Among 9 crystals of space group Cm, we look for one with a formation energy of −0.9378 eV/atom, to within 0.0300 eV/atom. Candidates are calculated one after another with PBE+D3 in CP2K 2026.2. Earlier calculations give the volume per atom for each candidate, as listed below.

| candidate | volume per atom (Å³) |
|---|---|
| In3AsP2 | 27.1 |
| AlIn2AsP2 | 25.0 |
| Al3In5Sb4As2P2 | 29.1 |
| Ba3SrHg2Bi4 | 39.7 |
| LuGa3O6 | 12.0 |
| MgZnSe2 | 24.7 |
| Sb4Te3S3 | 29.0 |
| AlGa6InAs6P2 | 23.4 |
| Al2InN3 | 12.1 |

In earlier results for crystals of space group Cm, the volume per atom and the formation energy mostly rise together: a larger volume per atom, a higher formation energy. This trend guides the search among the candidates. For AlIn2AsP2, the first candidate, the calculated formation energy is −0.3519 eV/atom. The last result is too high, so the next candidate has a smaller volume per atom: Al2InN3, with 12.1 Å³. It gives −0.9525 eV/atom. This crystal meets the target −0.9378 eV/atom within the tolerance, so it is the one sought. The search ends after two runs.